The target was a minimum direct gap of 1.81 eV, within 0.07 eV, for Si3Ge (R3m), to be reached by choosing the thickness of a hydrogen-capped film with (11-20) faces. The calculations were done with HSE06@PBE in GPAW. All crystal structures came from an earlier relaxation with r2SCAN. The calculations could be set up only at the following settings: 3.9, 7.8, 11.6 and 15.5 Å.

At 11.6 Å, the first result was 1.55 eV. Since the result was too low and a single run did not show the direction, 3.9 Å was tried next. The value there was 2.85 eV. Since the results at 3.9 Å and 11.6 Å were on either side of the target, 7.8 Å was tried next and gave 1.83 eV. Since this lay within the tolerance, the search was complete.